Calculations with PBE+D3(BJ) in VASP were used to find at which share of Al replaced by Ga the mean nearest-neighbour distance of AlBPN (P-6m2) came to 1.8238 Å, within 0.0008 Å. The calculations could be set up only at the following settings: 0, 33.3, 66.7 and 100 %.

At 33.3 %, the first result was 1.8263 Å.

The result lay above the target, and a second point was needed to find the direction. At 0 % the value was 1.8225 Å.

Between the adjacent settings 0 % and 33.3 %, the result passed through 1.8238 Å without either value landing within the tolerance. The recorded best was 0 %, with 1.8225 Å. On a straight line between the two results, the target would be reached at about 11 %.